At which biaxial strain in the (100) plane does the volume per atom of YScIn2N4 (Cm) reach 12.37 Å³, within 0.04 Å³? We answer this with PET-MAD-S 1.6 calculations in UPET. Runs can be performed at -2, -1, 0, +1 and +2 %, but not at any intermediate setting.

The first calculation, at 0 %, yields 12.76 Å³. The value we have is too high, and stretching a crystal usually gives it more volume. This places the next run at -2 %, which returns 12.39 Å³. That result meets the target of 12.37 Å³ within the tolerance, and we stop after two runs.